### MgZn3O4 (Pmm2): finding the strain along [100] under uniaxial stress that gives the wanted volume per atom

The task: find the strain along [100] under uniaxial stress at which MgZn3O4 (Pmm2) has a volume per atom of 11.908 Å³, within 0.004 Å³. We use PBEsol in SIESTA for each run. Pick from -1.6, -0.8, 0, +0.8 and +1.6 %. Those are the only settings we can run.

The first try is at 0 %, and it gives 11.879 Å³. The last value was too low. Since stretching a crystal usually gives it more volume, the right move is toward +0.8 %. The result there is 11.897 Å³.

From the last two runs, a linear estimate puts the target at about +1.29 %. We take +1.6 %, the closest available. It gives 11.910 Å³. That is within the tolerance, so the search stops here.

The table below lists all of these runs, in the order they were made.

<table>
<tr><th>strain (%)</th><th>volume per atom (Å³)</th></tr>
<tr><td>0</td><td>11.879</td></tr>
<tr><td>0.8</td><td>11.897</td></tr>
<tr><td>1.6</td><td>11.910</td></tr>
</table>